## Matching a target band gap within films with (100) faces

Using LDA in CP2K, we compute the band gap of 12 films with (100) faces one by one until a candidate reaches 0.9 eV within 0.1 eV. The following table collects the mean nearest-neighbour distance of each candidate as obtained in earlier calculations.

<table>
<tr><th>candidate</th><th>crystal structure</th><th>film</th><th>mean nearest-neighbour distance (Å)</th></tr>
<tr><td>BiPO4(100)</td><td>Cmcm</td><td>10.5 Å</td><td>1.6769</td></tr>
<tr><td>Si2Ge2SnC(100)</td><td>Imm2</td><td>3.8 Å</td><td>2.0126</td></tr>
<tr><td>HgSO4(100)</td><td>Pmn2_1</td><td>13.1 Å</td><td>1.6105</td></tr>
<tr><td>Bi2SO2(100)</td><td>I4/mmm</td><td>3.8 Å</td><td>2.2521</td></tr>
<tr><td>ZrTiN(100)</td><td>Pmn2_1</td><td>6.4 Å</td><td>2.0139</td></tr>
<tr><td>LaCo2B2(100)</td><td>I4/mmm</td><td>7.1 Å</td><td>2.1021</td></tr>
<tr><td>LaNi2P2(100)</td><td>I4/mmm</td><td>6.0 Å</td><td>2.3292</td></tr>
<tr><td>ScBSe3(100)</td><td>I-4m2</td><td>7.2 Å</td><td>2.1928</td></tr>
<tr><td>BSbO4(100)</td><td>I-4</td><td>7.2 Å</td><td>1.5189</td></tr>
<tr><td>TiNiSi2(100)</td><td>Pmmn</td><td>5.8 Å</td><td>2.3039</td></tr>
<tr><td>SiO2(100)</td><td>rutile</td><td>8.5 Å</td><td>1.7235</td></tr>
<tr><td>TiSiO4(100)</td><td>Cmmm</td><td>15.7 Å</td><td>1.7792</td></tr>
</table>

The choice of candidates follows a trend seen in earlier results for films with (100) faces. In these, a larger mean nearest-neighbour distance usually comes with a smaller band gap.

For BiPO4(100), the first candidate, the calculation gives 3.0 eV. The value exceeds the target. We therefore choose LaCo2B2(100), whose mean nearest-neighbour distance is larger at 2.1021 Å, and obtain 0.0 eV. From a straight line through the two most recent results, the target corresponds to a mean nearest-neighbour distance of about 1.9745 Å. The closest remaining crystal is Si2Ge2SnC(100) (2.0126 Å), with a result of 0.9 eV. This crystal is therefore the one we look for, and the search ends.